The aim here is to find the pressure for which MgCl2 (R-3m) has a volume per atom of 21.0 Å³, within 0.1 Å³, using BLYP+D3(BJ) calculations in SIESTA. Runs are limited to 0, 1, 2 and 4 GPa, and no intermediate settings are available.

The first run, at 0 GPa, gives 21.7 Å³. Physically, pressure lowers the volume per atom. As the value so far is too high, the next run was made with 1 GPa, which yields 21.0 Å³. This agrees with the target of 21.0 Å³ within the tolerance, and the search ends after two runs.